This section seeks the pressure at which LiI (rock salt) attains a width of the top valence band of 1.16 eV, to within 0.05 eV, using PBE as implemented in the unnamed plane-wave code. Calculations are available only at -2, -1, 0, 0.9, 2.1, 4.5, 9, 15, 22.5 and 30 GPa, so the answer can be given only in terms of these settings.

A first calculation at 0 GPa gives a value of 1.27 eV. This value is above the target, and to find out which way to proceed a second run is made at 4.5 GPa, which gives 1.66 eV.

Drawing a straight line through the two most recent runs places the target at roughly -1.27 GPa, so the next run is made at the nearest available setting, -1 GPa, and gives 1.15 eV. The result is thus within the tolerance, which concludes the search after three runs.